The question is which of 13 crystals that contain aluminium has a minimum direct gap of 2.508 eV, within 0.050 eV. The minimum direct gap is calculated for one candidate at a time with HSE06 in VASP.

Earlier calculations give the mean nearest-neighbour distance of each candidate. The table lists these values.

| candidate | mean nearest-neighbour distance (Å) |
|---|---|
| InAlN2 (Pna2_1) | 1.9511 |
| AlCd2AuTe4 (I-42m) | 2.7040 |
| AlAgSe2 (R-3m) | 2.4964 |
| Al2GaSb3 (Imm2) | 2.6644 |
| Al3BP4 (Amm2) | 2.1796 |
| Al3As2P (I-4m2) | 2.4186 |
| Al4GaAs3N2 (I-4m2) | 2.2120 |
| LaAlO3 (R-3c) | 2.0192 |
| Al4GaAsP4 (Cm) | 2.3749 |
| Al3CuAs2Te2 (P-4m2) | 2.5140 |
| Sr2VAlO6 (Fm-3m) | 2.0375 |
| Al2BAs3 (Imm2) | 2.2147 |
| AlGaAg2Te4 (Pc) | 2.6752 |

For crystals that contain aluminium, the mean nearest-neighbour distance and the minimum direct gap tend to move in opposite directions. A larger mean nearest-neighbour distance usually means a smaller minimum direct gap. The search uses this pattern. First, AlCd2AuTe4 is calculated. It gives 1.269 eV. The value is too low. The search moves to a smaller mean nearest-neighbour distance. For Al3As2P, with 2.4186 Å, the result is 2.537 eV. With this result the search is complete after two runs. This crystal is the answer.